This example shows how to search for the biaxial strain in the (0001) plane that brings the volume per atom of MgHgS2 (R3m) to 25.2 Å³, within 0.1 Å³. Each run is a PET-MAD-S 1.6 calculation in UPET 0.3.1. Runs are possible at -3, -1.5, 0, +1.5 and +3 %, and at no other settings in between or beyond these.

The first run, at -1.5 %, gives 24.0 Å³.

At the moment the value is too low. It helps to recall that stretching a crystal usually gives it more volume. Following this, we choose 0 %, and the result is 24.4 Å³.

A straight line through the last two runs reaches the target at about +3.0 %. The nearest setting available is +3 %, which gives 25.2 Å³.

This is near enough to 25.2 Å³, so we stop after three runs.